Goal: find the biaxial strain in the (0001) plane at which the mean nearest-neighbour distance of SnPbBi2 (P3m1) equals 3.1522 Å to within 0.0010 Å. Method: PBE calculations in VASP 6.6.1. The available settings are -0.75, 0, +0.75 and +1.5 %. Values between them cannot be run.

The first setting tried is 0 %, which gives 3.1581 Å.

The next run uses -0.75 % and gives 3.1521 Å. This choice follows from two facts: the value so far is too high, and stretching a crystal usually moves its atoms apart. The result meets the target of 3.1522 Å within the tolerance. The search stops here.